For AlCu2BS4 (I-4), the minimum direct gap should reach 3.07 eV, within 0.01 eV. The biaxial strain in the (001) plane needed is found with HSE06 in the unnamed plane-wave code. The choice is limited to -0.8, 0, +0.8 and +1.6 %, since runs are possible only there.

A first run at 0 % yields 3.02 eV. The value is too low. With one run the direction is unknown, so a second is made at −0.8 %, giving 3.07 eV. This meets the target of 3.07 eV within the tolerance after two runs.